## The volume per atom of crystals that contain tungsten: finding a match to a target

With PET-OMAD-S+D3(BJ) in UPET, the volume per atom of 16 crystals that contain tungsten is calculated in turn to find one within 0.300 Å³ of 20.156 Å³. Known values of mean atomic mass for the candidates:

| candidate | structure | mean atomic mass (u) |
|---|---|---|
| WMoSe3S | P3m1 | 91.5 |
| W3MoSe2S6 | Cm | 83.1 |
| NaInW2O8 | P2 | 52.8 |
| W4Se7S | Cm | 110.0 |
| W2Te3Se | P3m1 | 138.2 |
| W2MoSi6 | C222 | 70.2 |
| W3MoSe5S3 | Cm | 94.9 |
| Ba2CdWO6 | Fm-3m | 66.7 |
| W2Se3S | Cm | 106.1 |
| WMoS4 | Pmma | 68.0 |
| WMo2S6 | Cm | 63.1 |
| WS2 | P6_3/mmc | 82.7 |
| WMoTe2S2 | Cm | 99.9 |
| WMoSe3S | Pmn2_1 | 91.5 |
| W2Mo2Se5S3 | P3m1 | 87.6 |
| CaWO4 | I4_1/a | 48.0 |

Earlier results for crystals that contain tungsten show that those with a higher mean atomic mass mostly have a larger volume per atom. This guides the choice. The first result, for CaWO4, is 12.439 Å³. The value is too low, so W4Se7S is tried next for its higher mean atomic mass of 110.0 u. It gives 18.550 Å³. Too low. Moving to a higher mean atomic mass, the next candidate is W2Te3Se (138.2 u), which yields 21.916 Å³. For a target of 20.156 Å³, the search rule and the results so far narrow the mean atomic mass to between 110.0 u and 138.2 u. No untried candidate lies in this interval, so the search stops here. The closest result remains 18.550 Å³, for W4Se7S.